GaAlSb2 (P-4m2): finding the share of Sb replaced by As that gives the wanted mean nearest-neighbour distance

The task: find the share of Sb replaced by As at which GaAlSb2 (P-4m2) has a mean nearest-neighbour distance of 2.5728 Å, within 0.0100 Å. We use PBE in VASP for each run. The calculations can be done at 0, 25, 50, 75 and 100 %. No other settings are available.

At 0 %, the first run gives 2.6945 Å. Since the first setting was at the end of the list and gave a value that is too high, the remaining settings all lie on one side. We take 50 %. The result is 2.5459 Å. The target is somewhere between the runs at 0 % and 50 %. We pick 25 % from that range. The result is 2.5797 Å. That falls within the tolerance. We are done after three runs.